**In search of the right biaxial strain in the (100) plane: the mean nearest-neighbour distance of Al2Ga4As5P (Cm)**

Calculations with PBEsol, performed in VASP 6.6.1, are used to locate the biaxial strain in the (100) plane at which Al2Ga4As5P (Cm) has a mean nearest-neighbour distance of 2.4115 Å, within 0.0040 Å. Calculations are available only at the following settings: -1.5, 0, +1.5 and +3 %.

An initial run is made at +1.5 %, and it gives 2.4346 Å. It is well established that stretching a crystal usually moves its atoms apart. As the current result was too high, the setting −1.5 % was the sensible next choice, and it returned 2.4039 Å. The results at −1.5 % and +1.5 % bracket the target. A run at 0 %, which lies between them, yields 2.4232 Å. Between the neighbouring settings −1.5 % and 0 %, the results straddle 2.4115 Å, and neither is close enough to count as a success. Of the two, −1.5 % comes nearer, giving 2.4039 Å. A linear estimate places the target at roughly −0.9 %.